A target substitution energy among point defects in crystals that contain aluminium

Which of 14 point defects in crystals that contain aluminium has a substitution energy of 5.1 eV, within 0.2 eV? We calculate the substitution energy for one candidate at a time, with PBE in VASP. Here is the distance to the site's neighbours of each candidate, as known from earlier calculations.

| candidate | crystal structure | defect | mean distance to neighbours (Å) |
|---|---|---|---|
| AlFeBi2O6 | R3 | Pb-doped, cell of 30 atoms | 2.57 |
| AlRu | CsCl type | Cu-doped, cell of 32 atoms | 2.65 |
| InAlN2 | Cm | Zn-doped, cell of 36 atoms | 2.08 |
| AlInAs2 | R3m | Zn-doped, −1.2% biaxial strain in the (0001) plane, cell of 28 atoms | 2.47 |
| ScAl3N4 | Cm | Mg-doped, cell of 32 atoms | 2.05 |
| YScAlN3 | P3m1 | S-doped, cell of 24 atoms | 2.47 |
| Al3Rh | P4/mmm | Au-doped, cell of 32 atoms | 2.74 |
| AlBi3O6 | R3 | Ge-doped, cell of 30 atoms | 2.33 |
| AlInB2P4 | R3m | Ge-doped, cell of 32 atoms | 2.42 |
| ScAlO3 | R32 | Ga-doped, cell of 40 atoms | 2.04 |
| RbLaAl2As2 | Pm | Pb-doped, cell of 24 atoms | 2.93 |
| AlBN2 | P3m1 | Ge-doped, cell of 36 atoms | 1.94 |
| NbAlFe2 | Heusler | Ta-doped, cell of 32 atoms | 2.56 |
| Al | fcc | Ag-doped, cell of 36 atoms | 2.87 |

For point defects in crystals that contain aluminium, earlier results link the two properties: when the distance to the site's neighbours is larger, the substitution energy is mostly lower. We choose candidates with this in mind.

The first candidate is Zn-doped AlInAs2. Its substitution energy comes out as 0.3 eV. Too low. Ge-doped AlBN2 has a smaller distance to the site's neighbours, 1.94 Å. Its result is 5.1 eV. This is the crystal we are looking for, so the search ends.